Among 10 bismuth-doped crystals, one with a substitution energy of 3.144 eV, within 0.090 eV, was sought. The substitution energy was calculated for one candidate at a time with MACE 0.3.16 at the MACE-MPA-0 level. From earlier calculations, the following values of change in volume per atom are available for the candidates.

\begin{tabular}{lrrr}
\hline
candidate & crystal structure & defect & change in volume (\%) \\
\hline
Mg2As2O7 & C2/m & Bi-doped, cell of 33 atoms & 3.1 \\
Zr4Pt3RuSi4 & Pm & Bi-doped, cell of 24 atoms & 3.6 \\
HgTe & P3\_221 & Bi-doped, cell of 24 atoms & -0.3 \\
Si4Ge & Cm & Bi-doped, cell of 30 atoms & 1.9 \\
BeCdGe2As4 & I-4 & Bi-doped, cell of 40 atoms & 1.0 \\
ZrGeO4 & I4\_1/a & Bi-doped, cell of 24 atoms & 5.4 \\
Ge7Sn & P3m1 & Bi-doped, cell of 32 atoms & 0.8 \\
Mg2SnSe3 & Immm & Bi-doped, cell of 30 atoms & 0.9 \\
Nb4Co4Sn3Pb & P-43m & Bi-doped, cell of 24 atoms & 0.5 \\
TiPtGe & half-Heusler & Bi-doped, cell of 24 atoms & 2.4 \\
\hline
\end{tabular}

Since, for bismuth-doped crystals, a larger change in volume per atom has mostly been accompanied by a higher substitution energy in earlier results, candidates are chosen with this in view.

For Bi-doped Ge7Sn, calculated first, the result was 0.628 eV. Since the last result was too low, a candidate with a larger change in volume per atom was taken. For Bi-doped Zr4Pt3RuSi4 (3.6 %), 2.627 eV was obtained. The value falls short of the target. Accordingly, Bi-doped ZrGeO4, whose change in volume per atom is larger at 5.4 %, was calculated next and yielded 3.140 eV. The target of 3.144 eV is thus met within the tolerance, and the search is concluded after three runs.